This search varies the biaxial strain in the (0001) plane for Zr6GaSn (P-6m2). The target volume per atom is 21.11 Å³, within 0.04 Å³. Each run is a calculation with PET-OMat-S in UPET. The available settings are -3, -2, -1 and 0 %. No other setting can be run.

First run at -1 %. Result: 21.34 Å³. The value is too high. We know that stretching a crystal usually gives it more volume. So we move to -3 %. The result is 20.80 Å³. From the last two runs, a straight line puts the target at about -1.9 %. At -2 %, the closest setting, the run gives 21.10 Å³. The result is close enough to the target. No further run is needed.